Biaxial strain in the (001) plane needed for a chosen maximum atomic spin moment in MnPS3 (C2/m)

Which biaxial strain in the (001) plane brings the maximum atomic spin moment of MnPS3 (C2/m) to 4.198 μB? We accept results within 0.004 μB. Each run is done with SIESTA at the LDA level. The crystal structures were relaxed beforehand with rev-vdW-DF2. Only the settings -1.6, -0.8, 0, +0.8 and +1.6 % are available for runs.

Starting point: +0.8 %. This gives 4.176 μB.

The result lies below the target. A second run at +1.6 % should show the direction. It gives 4.197 μB. This value is close enough to the target of 4.198 μB. The search took two runs.